### Adjusting the minimum direct gap of LiAlSn2P4 (I-4) by pressure

At which pressure does LiAlSn2P4 (I-4) have a minimum direct gap of 1.32 eV, within 0.01 eV? Calculations with PBE in GPAW 26.7.0 provide the answer. It is worth keeping in mind that the runs are limited to a fixed set of settings, namely 0, 1.5, 3 and 6 GPa.

At 6 GPa, the starting point, the result is 1.39 eV.
Since the first run, made at the end of the range, gave a value that was too high, every setting that could lower it lies on the same side. We take 3 GPa next and find 1.32 eV.
This result is close enough to the target of 1.32 eV, and the search stops after two runs.